## Screening crystals that contain phosphorus by minimum direct gap

We have 10 crystals that contain phosphorus. We want one with a minimum direct gap of 1.954 eV, give or take 0.060 eV. Each candidate is calculated in turn with rVV10 in the unnamed plane-wave code.

For each candidate, earlier calculations provide the formation energy. These values are collected below.

| candidate | structure | formation energy (eV/atom) |
|---|---|---|
| AlB5P2N4 | P3m1 | −0.11 |
| SnPS3 | Pc | −0.50 |
| GaBP2 | P-6m2 | 0.43 |
| MgPSe3 | R-3 | −0.58 |
| FePS3 | C2/m | −0.34 |
| AlB2PN2 | Cm | −0.59 |
| AgBP2S6 | C2 | −0.20 |
| YPbPI2 | P-6m2 | −0.71 |
| SnPBr | P3m1 | −0.29 |
| PH2C8SF3 | P-1 | −0.36 |

Among crystals that contain phosphorus, a higher formation energy mostly goes with a smaller minimum direct gap. Earlier results show this. It guides which candidate to try next. The search begins with GaBP2, which gives 0.353 eV. The result is too low. PH2C8SF3 has a lower formation energy, namely −0.36 eV/atom. It comes out at 1.623 eV. Drawing a straight line through the last two results gives about −0.57 eV/atom for the formation energy. Of those left, MgPSe3 (−0.58 eV/atom) is nearest: 1.919 eV. This is the crystal we were looking for. Its result matches the target, 1.954 eV.